# Choosing the number of layers for WS2 (P6_3/mmc) to reach a set ionisation energy

Which number of layers gives WS2 (P6_3/mmc) an ionisation energy of 5.53 eV, within 0.03 eV? To find out, we ran r2SCAN+rVV10 calculations in VASP 6.6.1 at several settings. The crystal structures used here had been relaxed beforehand with rev-vdW-DF2. Only the settings 1, 2, 3 and 5 layers were available for the runs.

The initial setting is 1 layer, and it gives 5.92 eV. Since the value from the first run is too high and that run already used the end of the range, every remaining candidate lies on one side. The next candidate, 3 layers, gives 5.42 eV. The target lies between the results at 1 layer and 3 layers, so the next run is at 2 layers, between them. It gives 5.55 eV. This is within the tolerance, and the search ends with three runs in total.